For Zr2Hf2Se3S5 (single layer), which biaxial strain in its plane gives a band gap of 1.16 eV, within 0.03 eV? We answer this with calculations in CP2K, using PBE. A run may be requested at -1.5, 0, +1.5 and +3 %, but not at any other setting.

Starting at +1.5 %, we obtain 0.99 eV. That is too low, and one run does not show which way to go, so a second run is made at +3 %. It gives 1.14 eV. The value lies inside the tolerance, so the search finishes with two runs.